The task is to find an isotropic strain for KF (rock salt). At that isotropic strain, the volume per atom should be 21.38 Å³, within 0.10 Å³. Calculations with PBE in the unnamed plane-wave code answer this. The settings at which a calculation may be performed are restricted to -3, -2.5, -2, -1.5, -0.5, 0, +0.5, +1, +1.5, +2 and +2.5 %.

A first calculation at 0 % gives 19.91 Å³. So far the result was too low. It is known that a stretched lattice has more volume per atom. That pointed to +2.5 % as the next setting. The run gave 21.44 Å³. The target is met within the tolerance. That ends the search after two runs. The runs can be interpolated. They place the exact value of 21.38 Å³ near +2.402 %.